### Solving for volume per atom: the pressure of V (Pm-3m)

For V (Pm-3m), we search for the volume per atom at which the pressure equals 16.2 GPa within 2.0 GPa. All runs use RPBE in the unnamed plane-wave code. The set of possible settings consists of 13.265, 13.868, 15.677, 16.28 and 16.883 Å³ and nothing in between.

We start at 13.868 Å³ and obtain 12.8 GPa.

The current result is too low. We use the fact that a smaller volume means a higher pressure and choose 13.265 Å³ as the next setting. This run gives 21.0 GPa.

The target 16.2 GPa lies between the results for 13.265 Å³ and 13.868 Å³, which are neighbouring settings, but neither result falls within the tolerance. The closest is 13.868 Å³, with 12.8 GPa. A straight line between the two results reaches the target at about 13.62 Å³.